For VSi2B (R3m), the question is at which pressure the Fermi velocity reaches 4.67 ×10⁵ m/s, within 0.01 ×10⁵ m/s. Calculations with PBE in GPAW 26.7.0 answer it one run at a time. It helps to keep in mind that the calculations cover just 0, 2, 4 and 8 GPa, and nothing beyond these settings.

The search opens at 0 GPa, with a result of 4.59 ×10⁵ m/s.

The first run already used a setting at one end of the available range, and its result came out too low. That leaves only settings on one side to try, so the next run uses 2 GPa. It gives 4.61 ×10⁵ m/s.

A straight line through the last two runs reaches the target at about 8.0 GPa. The nearest available setting is 8 GPa, which gives 4.67 ×10⁵ m/s.

This run, at 8 GPa, gives 4.67 ×10⁵ m/s and meets the target. In all, three runs were needed.